Matching a wanted density for Ti2TaNbSi2Ge2 (Pmm2) by adjusting the biaxial strain in the (010) plane

The task is to find the biaxial strain in the (010) plane that puts the density of Ti2TaNbSi2Ge2 (Pmm2) at 7.254 g/cm³, with a tolerance of 0.010 g/cm³. We calculate with PBE, using VASP. The available settings are -1, 0, +1 and +2 %. There are no runs at any other setting.

The first calculation, at −1 %, yields 7.530 g/cm³. The value so far is too high. Since stretching a crystal usually lowers its density, the next setting to try is 0 %, on the side that this points to. It gives 7.433 g/cm³. A straight line through the last two runs reaches the target at about +1.8 %. The nearest available setting is +2 %, which gives 7.258 g/cm³. That is within the tolerance, so the search stops here.